Among 11 crystals of space group Pn-3m, a crystal with a longitudinal speed of sound of 2.713 km/s (tolerance 0.090 km/s) is sought. Each candidate is calculated separately with PBEsol in VASP 6.6.1.

Candidates and their known mean atomic mass:

```
candidate  mean atomic mass (u)
Na3LiTe2                  55.19
Au2O                     136.65
Au2S                     142.00
Cd3Sb2                   116.15
Au2Se                    157.64
NaLi3Te2                  49.84
NaLi3S2                   17.99
KNa3O2                    23.34
Al3GaAu2                  90.77
Ca3MgGe2                  48.30
Cu2O                      47.70
```

Earlier results for crystals of space group Pn-3m show that those with a higher mean atomic mass mostly have a lower longitudinal speed of sound. This guides the choice of candidates. Starting with Ca3MgGe2, the calculation yields a longitudinal speed of sound of 4.775 km/s. Since the value exceeds the target, the search moves to a higher mean atomic mass. Au2S, at 142.00 u, gives 2.960 km/s. Assuming a linear relation between the last two points gives 154.75 u. The remaining candidate closest to this in mean atomic mass is Au2Se (157.64 u). Its value is 2.697 km/s. This crystal meets the criterion, which concludes the search.